The question is at which biaxial strain in the (0001) plane the mean nearest-neighbour distance of TaNb2N3 (P-6m2) comes to 2.240 Å, within 0.003 Å. It was answered by calculations with r2SCAN using VASP 6.6.1. No settings other than -3, -1.5, 0, +1.5 and +3 % can be used in the calculations.

The calculation at 0 %, the first of the series, gave 2.227 Å. The result up to this point was too low. This, together with the fact that stretching a crystal usually moves its atoms apart, led to +3 % being calculated next, and 2.257 Å was obtained. A straight line through the last two runs reaches the target at about +1.3 %. The nearest available setting, +1.5 %, gave 2.242 Å. As this falls within the tolerance, no further settings were examined.